### Share of Si replaced by Sn required for a target formation energy of Si5GeN8 (Pm)

Target: a formation energy of -0.24 eV/atom for Si5GeN8 (Pm), within 0.06 eV/atom, set by share of Si replaced by Sn. Runs use PET-OMAD-S in UPET 0.3.1. Settings other than 0, 20, 60, 80 and 100 % are not available.

At 20 %, the first result is -0.73 eV/atom. The value is too low. With only one run, the direction is unknown, so 80 % is tried next and gives -0.05 eV/atom.

A straight line through the last two runs reaches the target at about 63 %. The nearest available setting, 60 %, gives -0.27 eV/atom. The target -0.24 eV/atom is met within the tolerance, which ends the search after three runs.